This section searches 10 crystals that contain titanium for one whose maximum zone-centre phonon frequency without LO shift is 268 cm⁻¹, within 20 cm⁻¹. Each candidate is calculated in turn with PBEsol in GPAW 26.7.0.

Values of the mean nearest-neighbour distance for all candidates come from earlier calculations and are shown here.

```
candidate     structure  mean nearest-neighbour distance (Å)
TiCoBi     half-Heusler                                2.576
TiSi3Ge4          P-43m                                2.433
TiAl2          fluorite                                2.664
TiVGe2             Pmmm                                2.564
Ti2SO              Imm2                                2.237
KScTi2O6         P4/mmm                                2.062
HfTiC2             R-3m                                2.215
Ti3InC            Pm-3m                                2.273
TiTaN2            P-3m1                                2.163
TiZn3        Cu3Au type                                2.725
```

Since earlier results for crystals that contain titanium show that those with a larger mean nearest-neighbour distance mostly have a lower maximum zone-centre phonon frequency without LO shift, the mean nearest-neighbour distance of each candidate offered a guide to where its maximum zone-centre phonon frequency without LO shift would lie.

The first candidate is TiSi3Ge4, and its maximum zone-centre phonon frequency without LO shift comes out as 366 cm⁻¹. The result is too high. Turning to a larger mean nearest-neighbour distance, the next candidate is TiVGe2 (2.564 Å), which gives 363 cm⁻¹. With the value too high, a candidate with a larger mean nearest-neighbour distance follows. TiZn3, whose mean nearest-neighbour distance is 2.725 Å, gives 267 cm⁻¹. This crystal is the one that was looked for, and the search ends after three runs.